## Setting the mean nearest-neighbour distance of TaCo6W (P4/mmm) by adjusting the strain along [110] under uniaxial stress

The mean nearest-neighbour distance of TaCo6W (P4/mmm) should come to 2.4636 Å, within 0.0030 Å. Runs with PET-OMat-S in UPET search for the strain along [110] under uniaxial stress that gives it. We can run at -3.6, -2.4, -1.2 and 0 % only.

The first run, at 0 %, gives 2.5322 Å. The current result is too high. This points to -1.2 %, because stretching a crystal usually moves its atoms apart, and the run at -1.2 % gives 2.5241 Å.

The step helped but was too small, so -3.6 % is tried next and gives 2.4628 Å. The result is within tolerance, which ends the search after three runs.